### The electron affinity of SiO2 (rutile) as a function of the thickness of a film with (001) faces

In this section I look for the thickness of a film with (001) faces that brings the electron affinity of SiO2 (rutile) to 4.306 eV, within 0.030 eV, with calculations done in GPAW at the LDA level. Before these calculations, the structures of the crystals had been relaxed with a different method, r2SCAN. Only the settings 4, 6.7, 9.4 and 12.1 Å were available for the runs.

A first run was made at 6.7 Å and gave 4.625 eV. The result is above the target, but with only one run it is not clear in which direction to change the setting, so I ran a second calculation at 4 Å, giving 5.106 eV. Since the last change moved the value away from the target, I went to the other side instead, to 9.4 Å, where the result is 4.392 eV. Since the last change moved the value the right way but not far enough, I went further to 12.1 Å, where the result is 4.315 eV. As this falls within the allowed deviation from 4.306 eV, the search stopped here, having taken four runs in total.